Which of 11 sheets that contain tin has a minimum direct gap of 1.712 eV, within 0.070 eV? The minimum direct gap is calculated with vdW-DF-cx in SIESTA, one candidate at a time. For each candidate, the mean nearest-neighbour distance is already known from previous calculations. The table lists these values.

```
candidate	form	mean nearest-neighbour distance (Å)
GeSn3O4	single layer	2.15
GeSnSb4Te8	single layer	3.03
SnBiSbTe4	single layer	3.09
Sn3PbO4	single layer	2.24
PtSnS4	single layer	2.44
SnI2	single layer	3.20
HfSnS4	single layer	2.56
PtSnSe3S	single layer	2.52
SnO	4 layers	2.26
CaSn3O4	single layer	2.20
ZrSn2S6	single layer	2.58
```

Previous results for sheets that contain tin suggest a link: a larger mean nearest-neighbour distance mostly comes with a smaller minimum direct gap. The choice of candidates follows this. For a start, HfSnS4 is taken. Its minimum direct gap is 0.900 eV. Since the value is too low, GeSn3O4 is chosen next for its smaller mean nearest-neighbour distance, 2.15 Å. It gives 2.701 eV. A straight line through the last two results reaches the target at a mean nearest-neighbour distance near 2.38 Å. Next is PtSnS4, closest at 2.44 Å, which gives 1.698 eV. This crystal is the one that was looked for, and the search ends after three runs.